### AlGa2InSb4 (Pm): choosing the share of Sb replaced by As to reach a given volume per atom

To find the share of Sb replaced by As that gives AlGa2InSb4 (Pm) a volume per atom of 27.072 Å³ within 0.300 Å³, I ran a series of PBEsol calculations with VASP. Only a fixed set of settings could be run, namely 0, 25, 50, 75 and 100 %.

My first calculation was made at 100 % and gave 24.031 Å³.

At the extreme setting used first, the result came out too low. This left settings on one side only, and the following run, at 50 %, gave 27.010 Å³. With this value inside the tolerance, I ended the search, having made two runs.